At which biaxial strain in the (0001) plane does the density of MgZn5O6 (P31m) come to 5.38 g/cm³, within a tolerance of 0.01 g/cm³? Calculations with rigid-ion Morse, carried out in LAMMPS, are used to answer this. Runs were possible at -2.25, -1.5, -0.75 and 0 % only, and the discussion below is confined to these settings.

At 0 %, the initial calculation yields a value of 5.29 g/cm³.

At −1.5 %, the calculation gives 5.35 g/cm³. This setting was selected because the preceding value was too low and because stretching a crystal usually lowers its density.

The straight line defined by the last two results crosses the target at roughly −2.25 %. The run at −2.25 %, the nearest setting, gives 5.38 g/cm³.

The deviation from the target is within the tolerance. The search is accordingly complete after three runs.